## Which of the crystals of four elements has the wanted density

Which of 11 crystals of four elements has a density of 11.2 g/cm³, within 0.3 g/cm³? The density is calculated for one candidate at a time, with PBE in VASP.

Each candidate comes with a known mean atomic mass:

```
candidate           mean atomic mass (u)
Al2AgPtRu2 (P4mm)                     93
CuAgAu2Sn2 (Immm)                    134
Li2TaNbO6 (C2/c)                      38
LiMnPO4 (Pnma)                        22
Ga2In3Sb4N (R3m)                      98
ScAl2Ga2N5 (P-1)                      31
ZnHg2Te2S (P3m1)                     126
Mn6Cd2CN (P4/mmm)                     58
Zr2Ti3W3Si8 (Pmm2)                    69
ZrTiSi2O8 (P321)                      27
Al2Ga3BiN6 (P3m1)                     46
```

We can use a trend here. Earlier results for crystals of four elements show that the density is mostly higher where the mean atomic mass is higher. This points to the next candidate.

First up: ScAl2Ga2N5, with a density of 5.3 g/cm³. Below target, so the search turns to a higher mean atomic mass. ZnHg2Te2S has 126 u and gives 6.7 g/cm³. That is too low. So a crystal with a higher mean atomic mass comes next: CuAgAu2Sn2, whose mean atomic mass is 134 u. It gives 11.2 g/cm³. Close enough. This is the crystal with a result near 11.2 g/cm³, and no more candidates are needed.